Adjusting pressure to reach a target minimum direct gap in YInN2 (R-3m)

We want the pressure at which YInN2 (R-3m) has a minimum direct gap of 3.061 eV, with a tolerance of 0.010 eV. Each run is an HSE06@PBE calculation in GPAW 26.7.0. The crystal structures were relaxed beforehand with a different method, PBEsol. Only the following settings can be used in a run: 0, 1.5, 3 and 4.5 GPa.

The first setting tried is 1.5 GPa, which gives 3.136 eV.
The result is too high, and one point does not give a direction. A second run at 3 GPa gives 3.214 eV.
A straight line through the last two runs reaches the target at about 0.1 GPa. The nearest available setting is 0 GPa, and it gives 3.057 eV.
This is within the tolerance, so the search ends.